To find a crystal among 10 crystals that contain nitrogen whose mean nearest-neighbour distance is 2.230 Å, within 0.030 Å, we run PBEsol calculations in VASP for one candidate at a time.

For each candidate, the mean atomic mass is known in advance, as listed here.

| candidate | structure | mean atomic mass (u) |
|---|---|---|
| ZrHf3N4 | C2/c | 85 |
| NaLiH4N2 | Fdd2 | 8 |
| Al2In2P3N | Pmm2 | 49 |
| Y2Sc3Al3InN9 | P31m | 35 |
| HfMoCN | P4/mmm | 75 |
| ScAlGaInN4 | Pm | 39 |
| ScB3N4 | Amm2 | 17 |
| NbW3C2N2 | Pmm2 | 87 |
| Sr2HfTiN4 | C2/m | 57 |
| ZrHfCN | P3m1 | 74 |

Earlier results for crystals that contain nitrogen show that those with a higher mean atomic mass mostly have a larger mean nearest-neighbour distance. This guides the choice of the next candidate.

For HfMoCN, the first candidate, the result is 2.176 Å. Since the result is too low, we move to ZrHf3N4, whose mean atomic mass of 85 u is higher. Its result is 2.237 Å. This crystal is the one we were looking for, found after two runs.